# Screening of crystals of three elements for a given transverse speed of sound

Among 14 crystals of three elements, a crystal with a transverse speed of sound of 1.793 km/s, within 0.100 km/s, is sought. Candidates are calculated one after another with PET-OMat-S, using UPET 0.3.1.

The table below lists the volume per atom of each candidate, as obtained in earlier calculations.

| candidate | volume per atom (Å³) |
|---|---|
| TiCoSn (P6_3/mmc) | 15.702 |
| YSc2N3 (P2_1/m) | 12.609 |
| In2NiAg (C2/m) | 20.419 |
| InCuPd2 (I4/mmm) | 15.680 |
| CoPtSi2 (P4mm) | 13.070 |
| TaNb2C3 (P2/m) | 11.364 |
| Zr2TaCo3 (Cm) | 15.875 |
| Fe2Pd3Pt3 (P-4m2) | 14.778 |
| FeNi4Pd2 (C2/m) | 12.118 |
| Co2Ni3O5 (R-3m) | 9.607 |
| Y3Sc4N7 (C2/m) | 12.916 |
| CaGa2H2 (P-3m1) | 14.447 |
| Hf7CN6 (R-3m) | 11.790 |
| Ta2Nb2C3 (I4/mmm) | 12.674 |

The choice of the next candidate is guided by earlier results for crystals of three elements, in which a larger volume per atom is mostly accompanied by a lower transverse speed of sound.

The first candidate is CaGa2H2, with a calculated transverse speed of sound of 2.739 km/s. Because the result lies above the target, the choice falls on a crystal with a larger volume per atom, namely TiCoSn (15.702 Å³). The calculated value is 2.242 km/s. Joining the last two results by a straight line places the target near a volume per atom of 16.836 Å³. Among the candidates left, Zr2TaCo3 (15.875 Å³) is the closest, and its calculation yields 1.727 km/s. The crystal thus meets the target of 1.793 km/s, and the search concludes.